In-plane stress of CdTe (zinc blende) as a function of biaxial strain in the (001) plane

The aim is to find the biaxial strain in the (001) plane at which the in-plane stress of CdTe (zinc blende) equals -1.052 GPa to within 0.100 GPa. Calculations were performed with PBEsol in ABINIT. Calculations are available only at -2.4, -1.2, +1.2 and +2.4 %.

The first run, at +1.2 %, gives 0.471 GPa. It is known that more stretching needs more tensile stress. As the value so far is too high, the next run used -1.2 % and yielded -0.502 GPa. A straight line through the last two runs reaches the target at about -2.6 %. The nearest available setting is -2.4 %, which gives -1.039 GPa. With this result inside the tolerance, the search is complete. It required three runs.